For CaYMg4 (P-6m2), we seek the biaxial strain in the (0001) plane at which the strain normal to the plane equals 0.5 % within 0.1 %, using PBEsol calculations in VASP. For reference, the available settings are -1.6, -0.8, +0.8 and +1.6 %, and no others.

At +1.6 %, the first calculation yields -1.0 %.

It is known that a crystal that is stretched in a plane usually gets thinner across it. With the current value too low, the next setting to try is -0.8 %, which yields 0.5 %. The search is complete: -0.8 % gives 0.5 %, within the tolerance.